We are looking for a crystal among 13 crystals of space group Cm with a band gap of 0.4 eV, give or take 0.1 eV. Each candidate is calculated in turn with HSE06 in VASP 6.6.1. We relaxed the structures with r2SCAN first and then ran the calculations on them.

Known mean atomic mass of the candidates:

| candidate | mean atomic mass (u) |
|---|---|
| InGe2SbTe5 | 113.32 |
| Ge3Sb2Te3Se2S | 94.02 |
| Al2GaInO6 | 33.45 |
| ScGaIn4N6 | 54.83 |
| Zn3Ga3SbAs2S3 | 64.42 |
| Cu2SnS3 | 57.00 |
| Ga3AlN4 | 36.52 |
| Ga3InSbAs3 | 83.81 |
| Al5Ga3Sb8 | 82.38 |
| Sc2SiSnO7 | 31.70 |
| GaCd2AgSe3S | 83.92 |
| Ga3SbAsP | 72.80 |
| Si10GePb | 46.72 |

To choose among the candidates, we lean on earlier results for crystals of space group Cm. In those, a higher mean atomic mass mostly came with a smaller band gap.

First up is Ga3InSbAs3, with a band gap of 0.7 eV.

The result is above the target, so we move to a higher mean atomic mass and try GaCd2AgSe3S, at 83.92 u. It gives 1.6 eV.

The result for GaCd2AgSe3S went the wrong way, so the mean atomic mass alone does not decide it. We continue with the search. To bring the value down, we choose a crystal with a higher mean atomic mass, namely Ge3Sb2Te3Se2S (94.02 u). The result is 0.6 eV.

Too high, so the next candidate should have a higher mean atomic mass. We take InGe2SbTe5 (113.32 u) and get 0.5 eV.

The result falls inside the tolerance, so this crystal is the one we were after.